The question is which of 9 crystals of two elements has a band gap of 1.918 eV, within 0.070 eV. We calculate the band gap with PW91 in GPAW, one candidate at a time.

Earlier calculations already give the formation energy for every candidate. These values are collected here.

```json
[
  {"candidate": "LaGa2", "structure": "P6/mmm", "formation energy (eV/atom)": -0.69},
  {"candidate": "BAs", "structure": "wurtzite", "formation energy (eV/atom)": -0.01},
  {"candidate": "TlI", "structure": "CsCl type", "formation energy (eV/atom)": -0.73},
  {"candidate": "BaSe", "structure": "rock salt", "formation energy (eV/atom)": -2.09},
  {"candidate": "MoN", "structure": "WC type", "formation energy (eV/atom)": -0.35},
  {"candidate": "TiZn", "structure": "CsCl type", "formation energy (eV/atom)": -0.19},
  {"candidate": "Si3Ge5", "structure": "P-43m", "formation energy (eV/atom)": 0.03},
  {"candidate": "BaTe", "structure": "rock salt", "formation energy (eV/atom)": -1.82},
  {"candidate": "FeCo", "structure": "CsCl type", "formation energy (eV/atom)": -0.06}
]
```

Among crystals of two elements, a higher formation energy has mostly gone together with a smaller band gap in earlier results. That trend helps decide which candidate to try next.

A first run for FeCo yields 0.000 eV. That is too low, so the next candidate should have a lower formation energy. We chose BaTe, whose formation energy is -1.82 eV/atom, and it gives 1.601 eV. The result is below the target, which points to a crystal with a lower formation energy. Next is BaSe (-2.09 eV/atom), giving 1.958 eV. The result lies close enough to 1.918 eV, which makes this crystal the one we wanted. The search ended after three runs.